The biaxial strain in the (0001) plane at which the elastic constant C12 of Al2GaN3 (P3m1) reaches 152.27 GPa, within 2.00 GPa, was sought by calculations at the PBEsol level with Quantum ESPRESSO 7.5. For this search, computations are limited to the settings -3, -2, -1 and 0 %.

Initially, 0 % was used, and 120.82 GPa was obtained. A value below the target was obtained in the first run, which used a setting at one end of the range. The search is therefore continued on the one remaining side, with -1 %. The result is 136.27 GPa. A linear estimate from the two most recent runs gives about -2.0 %. Since -2 % is the nearest available setting, it was used. The result was 151.94 GPa. With 151.94 GPa at -2 %, the target of 152.27 GPa is met. The search required three runs.